Here's a search for the pressure at which Zn2CdP2 (P-42m) has a density of 6.0 g/cm³ (tolerance 0.1 g/cm³). All runs are PBEsol, done in VASP. Runs are limited to 0, 5, 10 and 15 GPa, and no other settings are available.

Starting at 0 GPa, the result is 5.2 g/cm³. The value so far is too low. Since pressure raises the density, the next setting to try is 5 GPa, which gave 5.5 g/cm³.

Drawing a straight line through the last two results puts the target at roughly 13.3 GPa. The closest available setting, 15 GPa, gives 6.0 g/cm³. Good enough, as it's inside the tolerance, and the search ends there.

Here are all the runs described above, in the order I ran them:

| pressure (GPa) | density (g/cm³) |
|---|---|
| 0 | 5.2 |
| 5 | 5.5 |
| 15 | 6.0 |